The question is which of 11 films that contain strontium has a work function of 4.002 eV. A tolerance of 0.070 eV is allowed. Each candidate is calculated one at a time with PBEsol in VASP 6.6.1.

The mean nearest-neighbour distances below are taken from earlier calculations, one per candidate.

| candidate | crystal structure | film | mean nearest-neighbour distance (Å) |
|---|---|---|---|
| SrMg2(10-10) | P6_3/mmc | 11.1 Å | 3.2923 |
| SrMgCuSb2(11-20) | P3m1 | 8.9 Å | 2.7513 |
| SrCo2As2(101) | I4/mmm | 7.4 Å | 2.4227 |
| SrAg4Sb2(10-10) | R-3m | 4.1 Å | 2.7868 |
| SrCaMg4(10-10) | P6_3mc | 16.5 Å | 3.2666 |
| SrPd2As2(100) | P4/nmm | 4.4 Å | 2.5853 |
| SrCaCuO4(001) | – | 12 Å, Ca at the surface | 2.0568 |
| SrCu2Sb2(100) | P4/nmm | 4.5 Å | 2.6560 |
| SrZrPI(11-20) | R3m | 4.0 Å | 2.7081 |
| Sr2CuO4(001) | – | 12 Å, Sr at the surface | 2.0859 |
| SrCo2P2(101) | I4/mmm | 3.5 Å | 2.3088 |

Earlier results for films that contain strontium show a pattern. Those with a larger mean nearest-neighbour distance mostly have a smaller work function. This guides the choice.

The first candidate is SrMgCuSb2(11-20). Its work function comes out as 3.500 eV. The result lies below the target. So we move to a smaller mean nearest-neighbour distance. SrCo2P2(101), with 2.3088 Å, gives 4.571 eV. A linear estimate asks for a mean nearest-neighbour distance of about 2.5439 Å. Of the remaining crystals, SrPd2As2(100) is nearest, with 2.5853 Å. This gives 3.971 eV. This crystal meets the target of 4.002 eV. The search stops here.